### Biaxial strain in the (0001) plane as a means of adjusting the strain normal to the plane of GaInO3 (R32)

We searched for the biaxial strain in the (0001) plane at which the strain normal to the plane of GaInO3 (R32) equals 0.98 % to within 0.09 %. All runs used PBEsol as implemented in VASP. Only the settings -1, -0.5, +0.5 and +1 % can be computed.

We started at +1 % and obtained −0.92 %. So far the result is too low. It is known that a crystal that is stretched in a plane usually gets thinner across it. The search therefore moves to −0.5 %. There the value is 0.48 %. From the last two runs, a linear estimate puts the target at about −1.04 %. The run at the nearest setting, −1 %, yielded 0.96 %. This meets the tolerance. In total, the search required three runs.